On the choice of thickness of a hydrogen-capped film with (11-20) faces for a specified ionisation energy in Ge (P6_3/mmc)

This section determines, by calculation with PBEsol in GPAW 26.7.0, the thickness of a hydrogen-capped film with (11-20) faces that gives Ge (P6_3/mmc) an ionisation energy of 4.327 eV to within 0.030 eV. At settings other than 6, 8, 10 and 12 Å, no runs could be done.

The calculation at 6 Å serves as a starting point and gives 4.956 eV. Since the search began at an end of the range and the result there is too high, only one side of the range is left to examine. The calculation at 8 Å gives 4.641 eV. The last step went in the right direction but not far enough. The next run is at 10 Å, further along, and gives 4.462 eV. The change was in the right direction but insufficient, so the setting is moved further to 12 Å. This gives 4.338 eV. This result is close enough to the target of 4.327 eV, so the search stops here, after four runs in total.